The transverse speed of sound of crystals that contain carbon and selection of a candidate with the target value

The aim was to find which of 8 crystals that contain carbon has a transverse speed of sound of 2.22 km/s to within 0.10 km/s. Candidates were calculated one after another with MACE 0.3.16 at the MACE-MPA-0 level. Values of the mean atomic mass, available for all candidates beforehand, are collected below.

| candidate | mean atomic mass (u) |
|---|---|
| TiW3Si2C6 (P31m) | 61 |
| Hf2GeC (Imm2) | 110 |
| V3AlC2 (P6_3/mmc) | 34 |
| HfTi2CN2 (P-3m1) | 52 |
| Ta6WC7 (C2/m) | 97 |
| V3CN2 (Amm2) | 32 |
| Ta3VC2 (P6_3/mmc) | 103 |
| Hf3NbC4 (Pm-3m) | 85 |

For crystals that contain carbon, earlier results indicate that the transverse speed of sound is mostly lower when the mean atomic mass is higher. This relation was applied in selecting the candidates.

1. The calculation for Ta6WC7, chosen as the first candidate, yielded 3.71 km/s.
2. As the value was too high, Hf2GeC was taken next because of its higher mean atomic mass of 110 u. A value of 2.15 km/s was obtained.

Since this result lies within the tolerance, the search was concluded with this crystal.